# Finding the share of Se replaced by Bi that gives HgCdSe2 (Pmn2_1) a set lattice parameter b

We look for the share of Se replaced by Bi that brings the lattice parameter b of HgCdSe2 (Pmn2_1) to 8.9031 Å, to within 0.0070 Å, with MACE-MPA-0 calculations run in MACE. Calculations are limited to the settings 0, 6.25, 12.5 and 25 %.

The first run, at 0 %, gives 8.8489 Å.

Since the first run, at an extreme setting, came out too low, the search can only move in one direction. 6.25 % is next and yields 8.8875 Å.

The target is still not reached after a step in the right direction, so the next run is at 25 %: 9.0848 Å.

The target lies between the results at 6.25 % and 25 %, so the next run is at 12.5 %: 8.9220 Å.

Between the neighbouring settings 6.25 % and 12.5 % the result passes 8.9031 Å, yet both miss the tolerance. The nearer is 6.25 % at 8.8875 Å, and interpolating between them gives roughly 9.1 %.